At which pressure does the density of Li (bcc) come to 0.583 g/cm³, give or take 0.008 g/cm³? We answer this with PBEsol runs in Quantum ESPRESSO. The available settings are limited to 0, 1, 2 and 3 GPa, and the answer must be sought among these.

At 0 GPa the first run comes out at 0.569 g/cm³. 1 GPa is the next setting to try, since the current value is too low and pressure raises the density. It comes out at 0.607 g/cm³. This search ends without a match. The target, 0.583 g/cm³, lies between the results of the neighbouring settings 0 GPa and 1 GPa, and neither is close enough. 0 GPa comes nearest, giving 0.569 g/cm³. A linear estimate puts 0.583 g/cm³ at roughly 0.4 GPa.